### Picking from crystals with the rock-salt structure by longitudinal speed of sound

The aim is a crystal with a longitudinal speed of sound of 4.60 km/s, within 0.10 km/s, chosen from 15 crystals with the rock-salt structure. Candidates are calculated one by one with PBE in CP2K. For each candidate the mean nearest-neighbour distance is already available from earlier calculations. I list them here.

```
candidate  mean nearest-neighbour distance (Å)
NaBr                                     3.035
LaSb                                     3.280
LaAs                                     3.103
SnS                                      2.943
CdO                                      2.395
SrSe                                     3.156
CdS                                      2.758
LaP                                      3.032
LaN                                      2.665
LaBi                                     3.335
InC                                      2.425
ScBi                                     3.026
MgO                                      2.130
TaC                                      2.230
MnS                                      2.577
```

For crystals with the rock-salt structure, I know from earlier results that the longitudinal speed of sound mostly falls as the mean nearest-neighbour distance rises. Where I need a lower longitudinal speed of sound, I pick a candidate whose mean nearest-neighbour distance is larger.

The first candidate is TaC. It gives 6.59 km/s. Too high, then. I move to CdS, whose mean nearest-neighbour distance is larger at 2.758 Å, and get 4.54 km/s. That is within the tolerance, so this is the crystal I was looking for.